The goal is a mean nearest-neighbour distance of 2.38 Å for SiGe (wurtzite), within 0.01 Å. We change the biaxial strain in the (11-20) plane and calculate the mean nearest-neighbour distance with LAK, using VASP 6.6.1. Only the settings -2.4, -1.2, 0, +1.2 and +2.4 % can be used for the runs.

First we calculate at -1.2 %. This gives 2.40 Å.

The current value is too high. Because stretching a crystal usually moves its atoms apart, the next setting is -2.4 %. This run gives 2.38 Å. That meets the target of 2.38 Å. No more runs are needed.